The target is a maximum zone-centre phonon frequency without LO shift of 414.6 cm⁻¹ for WSeS (P-3m1), within 0.9 cm⁻¹. To find the biaxial strain in the (0001) plane that gives it, runs with PBE+D3(BJ) in VASP 6.6.1 were made. Calculations can only be run at -1.5, 0, +1.5 and +3 %.

A first run at 0 % results in 420.8 cm⁻¹.

This is above the target, and one run does not show which way to go, so a second run is made at -1.5 %. It gives 426.7 cm⁻¹.

A straight line through the last two runs reaches the target at about +1.6 %. The nearest available setting is +1.5 %, which gives 414.7 cm⁻¹.

With 414.7 cm⁻¹ at +1.5 %, the target of 414.6 cm⁻¹ is met after three runs.

The table below gives every run in the order of execution.

```
strain (%)  max. phonon at Γ, no LO shift (cm⁻¹)
0                                          420.8
-1.5                                       426.7
1.5                                        414.7
```